Which of 14 crystals that contain arsenic has a longitudinal speed of sound of 3.80 km/s, within 0.20 km/s? To find out, I calculated the longitudinal speed of sound of the candidates one at a time with PBEsol in Quantum ESPRESSO 7.5.

The table below lists the volume per atom of each candidate, as known from earlier calculations.

```
candidate      structure  volume per atom (Å³)
Ga3As2N           Cmc2_1                  18.1
FeAs2               Pnnm                  14.8
Na2SnAs2S6           P-3                  22.3
HfRhAs      half-Heusler                  18.2
ScAsO4              Cmmm                  10.7
Al4As3P             Pmm2                  22.2
B5As2P3              R3m                  12.4
TiAs           rock salt                  16.8
AlIn2As3           P-3m1                  21.1
Al2InAsP2           Imm2                  22.7
BaAgAs             P-6m2                  27.0
Sr3AsBr3           Pm-3m                  33.7
Ca4SbAsO            I4mm                  23.6
B4SbAs3            P-43m                  14.7
```

In earlier results for crystals that contain arsenic, the volumes per atom and longitudinal speeds of sound mostly move in opposite directions, a larger volume per atom going with a lower longitudinal speed of sound. I used this when choosing among the candidates.

I began with ScAsO4, whose longitudinal speed of sound came out as 8.39 km/s. That is too high, so I took a crystal with a larger volume per atom next: BaAgAs, with a volume per atom of 27.0 Å³. It gave 3.78 km/s. This is the crystal I was looking for, so the search ends here.